### Finding the pressure that gives Ta2Si4C5 (R-3m) a chosen mean nearest-neighbour distance

We look for the pressure at which Ta2Si4C5 (R-3m) has a mean nearest-neighbour distance of 1.9599 Å. A result within 0.0008 Å of this counts as a match. All runs use rVV10 in the unnamed plane-wave code. Only the following settings are open to us for calculations: 0, 1.5, 3 and 4.5 GPa. Any answer must come from one of these.

We begin at 0 GPa. This first run gives 1.9700 Å. At this point the result is too high. Here a basic fact helps us: pressure usually brings the atoms closer together. Following it, we choose 3 GPa for the next run and obtain 1.9616 Å.

We moved in the right direction, but not far enough. So we go on to 4.5 GPa and get 1.9576 Å. The search stops here with no match. A straight line between the results for 3 GPa and 4.5 GPa reaches 1.9599 Å at about 3.6 GPa, but those two neighbouring settings are the nearest we can use, and neither result is within the tolerance. The closer one is 3 GPa, at 1.9616 Å.